Which of these 15 films that contain oxygen has an electron affinity of 4.39 eV, within 0.09 eV? I calculated the electron affinity with PBE+D3(BJ) in GPAW, one candidate at a time. The crystal structures were relaxed with PBE before these calculations.

I collected the band gap of the candidates from earlier calculations in this table:

```json
[
  {"candidate": "InCuO2(11-20)", "crystal structure": "P3m1", "film": "3.5 Å", "band gap (eV)": 0.85},
  {"candidate": "Si2SO3(0001)", "crystal structure": "–", "film": "7 Å, S at the surface", "band gap (eV)": 2.94},
  {"candidate": "SiO2(0001)", "crystal structure": "P3_221", "film": "9.2 Å", "band gap (eV)": 3.77},
  {"candidate": "Ga2O3(0001)", "crystal structure": "R-3c", "film": "9.1 Å", "band gap (eV)": 2.63},
  {"candidate": "ZnBe3O4(010)", "crystal structure": "Amm2", "film": "17.0 Å", "band gap (eV)": 2.49},
  {"candidate": "AlInO3(001)", "crystal structure": "C2/m", "film": "11.7 Å", "band gap (eV)": 0.81},
  {"candidate": "Be3Se2O(11-20)", "crystal structure": "–", "film": "11 Å, O at the surface", "band gap (eV)": 3.17},
  {"candidate": "GeO2(001)", "crystal structure": "P4_2/mnm", "film": "5.8 Å", "band gap (eV)": 2.25},
  {"candidate": "Ge3SeO5(001)", "crystal structure": "–", "film": "11 Å, Se at the surface", "band gap (eV)": 1.25},
  {"candidate": "GeSnO4(010)", "crystal structure": "P2_12_12", "film": "10.2 Å", "band gap (eV)": 1.20},
  {"candidate": "ZnCdO2(11-20)", "crystal structure": "R3m", "film": "6.9 Å", "band gap (eV)": 0.93},
  {"candidate": "Ge2N2O(010)", "crystal structure": "Cmc2_1", "film": "5.8 Å", "band gap (eV)": 1.61},
  {"candidate": "SiGeO4(110)", "crystal structure": "C222_1", "film": "10.2 Å", "band gap (eV)": 3.96},
  {"candidate": "GaInO3(0001)", "crystal structure": "R-3", "film": "19.1 Å", "band gap (eV)": 1.53},
  {"candidate": "Si2SeO3(0001)", "crystal structure": "–", "film": "7 Å, Se at the surface", "band gap (eV)": 2.48}
]
```

For films that contain oxygen, earlier results point to a pattern: a larger band gap usually comes with a smaller electron affinity. That is what I went by here. First candidate: GeO2(001), with 5.80 eV. That is too high, so next is a crystal with a larger band gap: SiO2(0001), with 3.77 eV. It gives 4.33 eV. This is the crystal I was looking for, so the search ends here.